This section follows a search for the biaxial strain in its plane at which the density of states near the Fermi level of Cu2Sb2Se5 (single layer) equals 0.609 states/eV per atom within 0.004 states/eV per atom, using WC in FLEUR MaX-R8.1. The atomic positions and cell shapes had already been relaxed with PBE before the present calculations. It is worth keeping in mind that the runs are limited to a fixed set of settings, namely -2, -1, 0, +1 and +2 %.

The search begins at -2 %, where the value is 0.587 states/eV per atom. Since the first run, made at the end of the range, gave a value that was too low, every setting that could raise it lies on the same side. We take 0 % next and find 0.627 states/eV per atom. Drawing a straight line through the last two results, we expect the target near -0.9 %. We run the closest available setting, -1 %, and obtain 0.606 states/eV per atom. With this value inside the tolerance, the search is complete after three runs.

The following table summarises the runs made, keeping the order in which they were done.

```
strain (%)  DOS within 0.2 eV of the Fermi level (states/eV per atom)
-2                                                              0.587
0                                                               0.627
-1                                                              0.606
```